This section identifies which of 12 crystals that contain hydrogen has an elastic constant C33 of 60.73 GPa, within 3.00 GPa. The elastic constant C33 is calculated for one candidate at a time with PET-OMat-S+D3(BJ) in UPET.

Values of mean nearest-neighbour distance for the candidates, obtained in earlier calculations, are collected in the table below.

```
candidate      structure  mean nearest-neighbour distance (Å)
K3HI2             P4/mmm                                 3.09
Na3HI2            P4/mmm                                 2.63
Na5PH2            P4/mmm                                 2.41
Sr2CaGa3Si3H3         R3                                 2.09
K5PH2             P4/mmm                                 2.76
SrReH9          P6_3/mmc                                 1.77
Sr2CaGa3Sn3H3         R3                                 2.17
Rb5PH2            P4/mmm                                 2.92
SrGaGeH             P3m1                                 2.12
Li5PH2            P4/mmm                                 2.02
CaReH9          P6_3/mmc                                 1.76
Li2HCl              R-3m                                 2.26
```

For crystals that contain hydrogen, previous results show a lower elastic constant C33 in most cases where the mean nearest-neighbour distance is larger. This relation directs the search.

1. For the first candidate, K5PH2, the calculation gives 8.91 GPa.
2. This is too low, so a crystal with a smaller mean nearest-neighbour distance is taken next: Sr2CaGa3Si3H3, whose mean nearest-neighbour distance is 2.09 Å. It gives 71.77 GPa.
3. The last two results, taken on a straight line, point to a mean nearest-neighbour distance of about 2.21 Å. The closest remaining crystal, Sr2CaGa3Sn3H3 with 2.17 Å, gives 54.97 GPa.
4. Following a straight line through the two most recent results leads to a mean nearest-neighbour distance near 2.14 Å. The next candidate is therefore SrGaGeH, at 2.12 Å, giving 70.13 GPa.

The search ended without a match. The results so far and the rule that guided the search place the wanted crystal at a mean nearest-neighbour distance between 2.12 Å and 2.17 Å, but none of the untried candidates lies in that range. The closest result was that of Sr2CaGa3Sn3H3, at 54.97 GPa.